### The formation energy across crystals of space group P4/mmm and the search for a chosen value

This section seeks, among 8 crystals of space group P4/mmm, a crystal whose formation energy equals −0.48 eV/atom to within 0.08 eV/atom, with each candidate calculated in turn using PBE as implemented in CP2K 2026.2. Previous calculations supply the mean nearest-neighbour distance of all candidates considered here, which are listed in the following table.

| candidate | mean nearest-neighbour distance (Å) |
|---|---|
| ZrHfS4 | 2.694 |
| ZrTiO4 | 2.145 |
| ZrZn2Ga | 2.843 |
| CoIrSi2 | 2.460 |
| Al4Ni3Pt | 2.533 |
| TlBiSeS | 2.975 |
| Hf2SiC | 2.505 |
| SrZrTeO2 | 2.485 |

For crystals of space group P4/mmm, earlier results indicate that a larger mean nearest-neighbour distance mostly comes with a higher formation energy. This relation is used to direct the search.

The search opens with ZrHfS4, for which the formation energy comes to −1.32 eV/atom.

Since this is too low, a crystal with a larger mean nearest-neighbour distance is taken next: ZrZn2Ga, with a mean nearest-neighbour distance of 2.843 Å, which gives −0.43 eV/atom.

This crystal thus meets the target of −0.48 eV/atom, which concludes the search.